### A search among crystals that contain tin for a specified formation energy

The aim is to find, among 10 crystals that contain tin, a crystal whose formation energy is -0.55 eV/atom to within 0.09 eV/atom. Candidates are calculated one after another using PBE+D3(BJ) in GPAW. The table below lists the mean nearest-neighbour distance of each candidate, taken from previous calculations.

```
candidate   structure  mean nearest-neighbour distance (Å)
Sn2TeSe3         P3m1                                2.829
WSnSe3S          P3m1                                2.601
Pt2SnSe5S          Cm                                2.510
NbSnTe2Se2       P2/m                                2.683
ZrSnO4          P-3m1                                2.111
Sn3Se5S            R3                                2.667
Al2Sn          I4/mmm                                2.878
Zr2HfSnSe8       C2/m                                2.673
TiSnF8           Cmmm                                1.889
HfW2SnS8         Pmm2                                2.447
```

The selection is guided by a trend seen in earlier results for crystals that contain tin: those with a larger mean nearest-neighbour distance tend to have a higher formation energy.

TiSnF8 is calculated first. Its formation energy is -2.83 eV/atom. The result is too low, so a crystal with a larger mean nearest-neighbour distance is taken next: WSnSe3S, with a mean nearest-neighbour distance of 2.601 Å. It gives -0.29 eV/atom. A linear estimate places the target at a mean nearest-neighbour distance of about 2.528 Å. The closest remaining choice, Pt2SnSe5S with 2.510 Å, returns -0.40 eV/atom. On a linear estimate from the last two results, a mean nearest-neighbour distance of roughly 2.386 Å is required. The nearest remaining candidate is HfW2SnS8, at 2.447 Å, which yields -0.76 eV/atom. The search ends without a match. Based on the results so far and the rule guiding the search, the wanted crystal should have a mean nearest-neighbour distance between 2.447 Å and 2.510 Å, yet none of the untried candidates falls in that range. The closest result was that of Pt2SnSe5S, at -0.40 eV/atom.